The task is to find the thickness of a film with (10-10) faces at which CrTe (NiAs type) has a mean nearest-neighbour distance of 2.829 Å, within 0.001 Å. The calculations use MACE-MPA-0 in MACE. Results can be obtained at 3.6, 7.2, 10.7 and 14.3 Å only.

At 3.6 Å, the first calculation gives 2.811 Å. At the extreme setting of the first run, the value is too low. This leaves settings on one side only. The search moves to 7.2 Å. It gives 2.823 Å. The direction was right, but the step was too small. The next run is at 10.7 Å and gives 2.829 Å. This is within the tolerance of the target. The search ends with three runs in total.